The target is a longitudinal speed of sound of 3.756 km/s, within 0.060 km/s. There are 11 crystals that contain tellurium to choose from. Candidates are calculated one by one, using PBEsol in the unnamed plane-wave code.

The mean nearest-neighbour distance of every candidate is known from earlier calculations. Here they are.

| candidate | structure | mean nearest-neighbour distance (Å) |
|---|---|---|
| Al2CuAgTe4 | I-42m | 2.5904 |
| ScGeBiTe4 | Cmme | 2.9263 |
| Mg2ZnHgTe3S | Cm | 2.5173 |
| Zn4TeSe2S | I-42m | 2.3957 |
| ZnTe | R3m | 2.6248 |
| HgCdTe2 | R3m | 2.8130 |
| Ga2GeTe | I-42d | 2.5093 |
| Cu2HgGeTeSeS2 | Cm | 2.3701 |
| InAgHg2Te4 | I-42m | 2.7710 |
| In2Ag2Te3Se | Fmm2 | 2.6632 |
| WTeO6 | R32 | 1.9081 |

The choice is guided by earlier results. In crystals that contain tellurium, the mean nearest-neighbour distance and the longitudinal speed of sound mostly move in opposite directions. A larger mean nearest-neighbour distance points to a lower longitudinal speed of sound.

The first candidate is In2Ag2Te3Se. Its longitudinal speed of sound comes out at 3.306 km/s. The value is too low. The next crystal, Ga2GeTe, has a smaller mean nearest-neighbour distance: 2.5093 Å. It gives 4.135 km/s. The last two results define a straight line. That line meets the target at a mean nearest-neighbour distance near 2.5797 Å. So Al2CuAgTe4 is next, at 2.5904 Å. It yields 3.889 km/s. A straight line through the last two results puts the target at a mean nearest-neighbour distance of about 2.6342 Å. Among the crystals left, ZnTe comes nearest, at 2.6248 Å. It gives 3.778 km/s. The search ends here. This crystal is the one sought.